### Finding the share of In replaced by Ga at which ScInN2 (P2/m) reaches a target lattice parameter b

This search varies the share of In replaced by Ga for ScInN2 (P2/m) until its lattice parameter b comes within 0.01 Å of 3.15 Å. Each run uses PET-MAD-S 1.6 in UPET 0.3.1. Runs are possible only at 0, 33.3, 66.7 and 100 %.

The first try uses 33.3 % and yields 3.19 Å. The value lies above the target, and a single point gives no direction. We therefore try 66.7 % and get 3.15 Å. This meets the target of 3.15 Å within the tolerance, and the search stops.